The study searches 9 crystals that contain manganese for one with a density of 6.7 g/cm³, within 0.2 g/cm³. We compute the density for one candidate after another, using PW91 in SIESTA 5.4.2. For every candidate, we know the mean atomic mass in advance, as the table shows.

| candidate | structure | mean atomic mass (u) |
|---|---|---|
| LiMnPO4 | Pnma | 22.41 |
| MnFeRh2 | P4/mmm | 79.15 |
| MnO2 | rutile | 28.98 |
| LiMnPO4 | Fdd2 | 22.41 |
| MnCoCu2O4 | I-4m2 | 38.12 |
| MnCoCu5Pd | Pmm2 | 67.25 |
| MnFeNi2 | Pmmm | 57.04 |
| MnFePt2 | Pmmm | 125.24 |
| MnCoNi5Pd | Pmm2 | 64.22 |

Earlier work on crystals that contain manganese shows the density mostly rising together with the mean atomic mass, so candidates with a higher mean atomic mass are expected to have a higher density.

For MnFeRh2, the first candidate, we obtain a density of 9.5 g/cm³. Since the value lies above the target, we choose a lower mean atomic mass and calculate MnFeNi2 (57.04 u), which gives 8.2 g/cm³. A linear estimate from the last two results suggests a mean atomic mass of about 31.53 u. Among those left, MnO2 is closest with 28.98 u. Its result is 5.1 g/cm³. A linear estimate from the last two results suggests a mean atomic mass of about 43.46 u. Among those left, MnCoCu2O4 is nearest, at 38.12 u. Its result is 6.4 g/cm³. The screening stops at this point. For the target of 6.7 g/cm³, the results so far and the guiding rule call for a mean atomic mass between 38.12 u and 57.04 u. None of the candidates still untried lies in that interval. Of the crystals computed, MnCoCu2O4 comes closest, with 6.4 g/cm³.